## Finding the biaxial strain in the (001) plane that gives Ge2SeS (P2_1/m) a chosen minimum direct gap

The aim is to find the biaxial strain in the (001) plane at which Ge2SeS (P2_1/m) has a minimum direct gap of 1.526 eV, to within 0.002 eV. Each trial setting is calculated with G0W0@PBE using VASP 6.6.1. The structures were not relaxed with the method used for these calculations. They come from an earlier relaxation with rev-vdW-DF2. Runs are available at 0, +1.2, +2.4 and +3.6 % and at no other settings.

A first calculation at 0 % returns 1.411 eV. With the starting setting at the edge of what is available and its result below the target, the search can only proceed in one direction. It moves to +2.4 %, where the calculation returns 1.523 eV. Since the last step helped but did not go far enough, we move on in the same direction to +3.6 %. The result is 1.527 eV. The run at +3.6 % gives 1.527 eV, which meets the target of 1.526 eV. The search took three runs.